### Tuning the Young's modulus of ZnO (rock salt) through the pressure

My goal was a Young's modulus of 225.5 GPa for ZnO (rock salt), within 2.0 GPa, by adjusting the pressure. I did the calculations in VASP at the PBEsol level. Any run I do has to be at one of 0, 3, 6 and 12 GPa, as no other settings are possible.

I started at 0 GPa and got 185.0 GPa. The value from my first run was too low, and that run had used the last setting available in that direction. That left one side only, so I tried 6 GPa and got 207.1 GPa. The last two runs, joined by a straight line, point to about 11.0 GPa. I went with 12 GPa, the closest I could do, which gave 226.6 GPa. This is close enough to 225.5 GPa, and the search ended with that run.